**Determination of the pressure that sets the band gap of WO3 (ReO3 type)**

Target: a band gap of 0.603 eV for WO3 (ReO3 type), within 0.005 eV. Variable: pressure. Method: PBEsol in ABINIT 10.8.3. Only the settings 0, 5, 10 and 20 GPa are accessible to the calculations.

Run 1 is made at 20 GPa. Result: 0.692 eV. The first run used the outermost setting and gave a value that is too high. Only settings on one side remain, so the next run uses 5 GPa. It gives 0.627 eV. By a linear estimate through the last two points, the target lies at about −0.5 GPa. The next run uses 0 GPa and yields 0.601 eV. The result matches 0.603 eV within the tolerance. The search ends here.

For reference, the runs described above are listed below in order of execution.

```
pressure (GPa)  band gap (eV)
20                      0.692
5                       0.627
0                       0.601
```